My aim in this section is to find the pressure at which Hf2NiRuSi2 (R-3m) attains a mean nearest-neighbour distance of 2.507 Å, to within 0.002 Å. The calculations were done with PET-OMat-S, using UPET. Calculations are available only at the following settings: 0, 1.5, 3 and 6 GPa.

At 3 GPa, the starting point, the result is 2.499 Å.

The value so far is too low. Since pressure usually brings the atoms closer together, I move to 1.5 GPa, which gives 2.508 Å.

This meets the target of 2.507 Å within the tolerance, which concludes the search.